The task is to find the share of S replaced by O at which Zn2AlAgS4 (I-42m) has a volume per atom of 15.3 Å³, to within 0.4 Å³. The calculations use LDA in CP2K. Only the following settings are available for runs: 0, 25, 50, 75 and 100 %.

The run at 75 % comes first and gives 13.3 Å³. The first value lies below the target. To learn which way to move, we add a run at 50 %, giving 15.2 Å³. Since this is within the tolerance, the search is finished after two runs.